Calculations with PET-OMat-S in UPET 0.3.1 determine the strain along [110] under uniaxial stress at which WMoSi4 (P4/mmm) has a volume per atom of 13.59 Å³, to within 0.02 Å³. Runs are available only at -1, 0, +1 and +2 %.

First run, at 0 %: 13.63 Å³. The result so far is too high, and stretching a crystal usually gives it more volume. This points to -1 %, which gives 13.53 Å³. Result: no suitable setting. The target, 13.59 Å³, is bracketed by -1 % and 0 %, which are adjacent among the available settings. Neither is within tolerance. The nearest value, 13.63 Å³, comes from 0 %. Interpolating linearly gives about -0.4 %.